**The minimum optical phonon frequency across crystals of space group Imm2: locating a target value**

Sequential PBE calculations in VASP 6.6.1 are used to identify, among 16 crystals of space group Imm2, a crystal with a minimum optical phonon frequency of 370.5 cm⁻¹ within 8.0 cm⁻¹.

The volume per atom of the candidates, known from previous calculations, is listed below.

```
candidate    volume per atom (Å³)
Al2GaIn2Sb5                  32.5
TiMoP2                       14.8
TaVP2                        14.7
Al2GaSb3                     30.2
TaNbAsP                      16.8
Ga2InSb3                     32.1
TaNbTeC                      16.6
Ga3As2P                      22.7
GaIn2P3                      24.5
Al2GaAsN2                    14.1
Cu3I2Br                      26.5
Si4GeSn                      23.2
Al2GaAs3                     23.6
B5P3N2                        9.3
B3PN2                         7.8
Zn5Te2SeS2                   24.4
```

Among crystals of space group Imm2, previous calculations indicate that those with a larger volume per atom mostly have a lower minimum optical phonon frequency, which is used to select the next candidate.

1. Starting with Ga2InSb3, the minimum optical phonon frequency is 44.5 cm⁻¹.
2. The result is too low. Next is a crystal with a smaller volume per atom: B3PN2, with 7.8 Å³. It gives 369.3 cm⁻¹.

This crystal meets the criterion. The search ends after two runs.